**Finding the pressure that gives NaBr (rock salt) a chosen lattice parameter a**

We want the pressure that brings the lattice parameter a of NaBr (rock salt) to 5.72 Å. A deviation of up to 0.02 Å is accepted. The runs use PBEsol, in GPAW. Only a fixed set of settings is allowed: 0, 1.5, 3 and 6 GPa.

Run one, at 6 GPa, returns 5.58 Å. The current value is too low. It is known that pressure usually shortens the lattice parameters. This points towards 3 GPa, which gives 5.72 Å. That is close enough to 5.72 Å. The search stops after two runs.